### Selection from crystals of space group Pmm2 that contain sulfur by band gap

Among 10 crystals of space group Pmm2 that contain sulfur, one with a band gap of 3.697 eV, within 0.100 eV, was sought. Each candidate was calculated in turn with HSE06 in VASP 6.6.1. These calculations used structures relaxed previously with r2SCAN.

For all candidates the mean atomic mass was known in advance:

```
candidate  mean atomic mass (u)
Cu3SbS4                   55.08
HgPbSeS                  129.71
ZnCdSeS                   72.21
CdHgSeS                  106.01
HgPbTeS                  141.86
Mg3ZnSeS3                 39.18
MgPbSeS                   85.63
Zn3CdS4                   54.60
MgSnSeS                   63.51
HgSnTeS                  119.74
```

The choice was guided by earlier results for crystals of space group Pmm2 that contain sulfur, in which a higher mean atomic mass mostly went with a smaller band gap. HgSnTeS came first and gave a band gap of 0.000 eV. The value was below the target. A lower mean atomic mass was needed, and Mg3ZnSeS3, at 39.18 u, gave 3.736 eV. That result was within the tolerance, and the search among the crystals ended with this one.